We determine the biaxial strain in the (001) plane at which WMo (Cmmm) has a strain normal to the plane of -0.9 %. The tolerance is 0.2 %. Calculations use PBE as implemented in Quantum ESPRESSO 7.5. Calculations are available only at -2, -1, +1 and +2 %.

We begin with -2 %, which gives 1.9 %.

The result to date is too high. The next step follows from the fact that a crystal that is stretched in a plane usually gets thinner across it. Setting -1 % gives 0.9 %.

A straight line through the last two runs reaches the target near +0.8 %. The nearest available setting is +1 %. It gives -0.9 %.

The search is complete after three runs, as this result lies within the tolerance.